The aim is the biaxial strain in the (001) plane at which TaNb2VN4 (Pmm2) has a minimum optical phonon frequency of 180.25 cm⁻¹ (tolerance 0.80 cm⁻¹). Runs were done with PBEsol in VASP. There are no runs outside 0, +1, +2 and +3 %, so intermediate settings cannot be checked.

The initial calculation at 0 % gives 184.68 cm⁻¹.

Too high at the extreme setting means the remaining settings are all on one side. The next run uses +1 % and returns 179.98 cm⁻¹.

The target was 180.25 cm⁻¹, and this result is within the tolerance, which ends the search.

If exactly 180.25 cm⁻¹ is wanted, interpolating the runs gives roughly +0.94 %.